# Tuning the band gap of Al3GaO6 (R-3) by biaxial strain in the (0001) plane

The target is a band gap of 4.829 eV for Al3GaO6 (R-3), with a tolerance of 0.040 eV. We vary the biaxial strain in the (0001) plane and compute each setting with PBE+D3(BJ) in SIESTA. We take the crystal structures as relaxed with PBEsol and do not relax them again. We restrict the calculations to the settings -2, -1, 0, +1 and +2 %, since the setup admits no others.

The first run, at +1 %, gives 4.638 eV.

The result falls short of the target. We test -1 % to learn which way the value moves and get 5.010 eV.

The last two runs define a line that meets the target at roughly 0.0 %. We take the nearest setting, 0 %, and get 4.848 eV.

The target is met at 0 %, with 4.848 eV. In total we use three runs.